### Which of the crystals that contain calcium has the wanted formation energy

This search covers 14 crystals that contain calcium. The target is a formation energy of -2.68 eV/atom, within 0.06 eV/atom, and each candidate gets its own SevenNet-l3i5 run in SevenNet.

We already have the mean atomic mass for each crystal, listed below.

```
candidate               mean atomic mass (u)
CaZr2SnO6 (P4/mmm)                     43.72
CaZrCuO4 (I4mm)                        36.98
SrCa2F6 (P-3m1)                        31.31
CaCd2P2 (P-3m1)                        65.37
Ca6SiGeO2 (Imm2)                       37.32
CaHfCuO4 (I4mm)                        49.44
CaSc2NbO6 (R32)                        31.89
CaPbCl4 (R-3m)                         64.85
Ca3ZrTi2O9 (P-3m1)                     30.08
SrCaTi4Pb2O12 (I4/mmm)                 46.28
Ca2ZrTiO6 (Pmm2)                       31.52
CaZr2PbO6 (P4mm)                       52.57
Ca2TaAlO6 (P4/mmm)                     38.41
CaIrO3 (Cmcm)                          56.06
```

We use a trend from earlier results for crystals that contain calcium: where the mean atomic mass is higher, the formation energy is mostly higher.

1. We calculate CaIrO3 first and get -1.67 eV/atom.
2. The value is above the target. We move to a lower mean atomic mass and try CaZr2SnO6 (43.72 u), which gives -2.66 eV/atom.

This crystal is the one we were looking for.